### Finding the share of Ta replaced by Zr that gives TaC (rock salt) a chosen volume per atom

We want to find the share of Ta replaced by Zr at which TaC (rock salt) has a volume per atom of 12.693 Å³, within 0.090 Å³. To find it, we use calculations with PET-OMAD-S, carried out in UPET 0.3.1. Calculations are available only at the following settings: 0, 33.3, 66.7 and 100 %.

Our starting point is 0 %, which gives 10.941 Å³. Since the first run already sat at one end of the range of settings and its value was too low, the remaining candidates all lie on one side of it. Of these, 33.3 % comes next, and it gives 11.428 Å³. We are closer now, though not yet there, so we go on in the same direction to 100 %. This gives 12.719 Å³. That is close enough to 12.693 Å³, and the search stops after three runs.

The table below lists all of these runs in the order in which they were made.

```
share replaced (%)  volume per atom (Å³)
0                                 10.941
33.3                              11.428
100                               12.719
```